Consider 9 crystals of space group P3m1. Using r2SCAN in GPAW 26.7.0, we calculate the minimum optical phonon frequency candidate by candidate until one reaches 64 cm⁻¹ within 2 cm⁻¹.

The table below lists, for each candidate, the bulk modulus obtained in earlier calculations.

```
candidate   bulk modulus (GPa)
MgCdHgSe3                 50.4
AlGaInSb3                 51.1
Zn2HgTe2S                 49.7
MgHg2S3                   58.0
AlGaInP3                  81.6
ZnCdHgSe3                 53.8
AlGaInAs3                 68.5
AlGa2SbAs2                66.8
Si3Ge                     90.7
```

Among crystals of space group P3m1, earlier results show that a higher bulk modulus mostly goes with a higher minimum optical phonon frequency. This trend helps us decide which candidate to try next.

For AlGa2SbAs2, our first candidate, the result is 51 cm⁻¹. That falls short, so we pick a candidate with a higher bulk modulus, namely AlGaInP3 (81.6 GPa), which yields 63 cm⁻¹. This is the crystal we were looking for, and it took two runs to find it.